### Share of Se replaced by S as a control on the lattice parameter a of CdHgTeSe (R3m)

At which share of Se replaced by S does the lattice parameter a of CdHgTeSe (R3m) reach 4.4595 Å, within 0.0050 Å? I answer this question with calculations using r2SCAN+D4 in the unnamed code. The available data are limited to the settings 0, 33.3, 66.7 and 100 %.

At 100 %, the starting point, the result is 4.3966 Å.

I began at one end of the range of settings, and the result there was too low. All remaining candidates lie on the opposite side, so the second run uses 33.3 %. It gives 4.4596 Å.

That is close enough to 4.4595 Å, and the search is complete.